Finding the biaxial strain in the (0001) plane that gives NbVW2S8 (P3m1) a chosen mean nearest-neighbour distance

Calculations with PBE+D3(BJ), run in VASP 6.6.1, can tell us at which biaxial strain in the (0001) plane the mean nearest-neighbour distance of NbVW2S8 (P3m1) comes to 2.411 Å, within a tolerance of 0.001 Å. The calculations can only be carried out at a fixed set of settings, namely 0, +0.75, +1.5 and +2.25 %.

The search opens at +1.5 %, with a result of 2.417 Å. With the current result too high, physics offers a clear hint: stretching a crystal usually moves its atoms apart. Following that hint, the search moves to +0.75 %, which gives 2.411 Å. The target of 2.411 Å has now been reached closely enough, and the search finishes after two runs.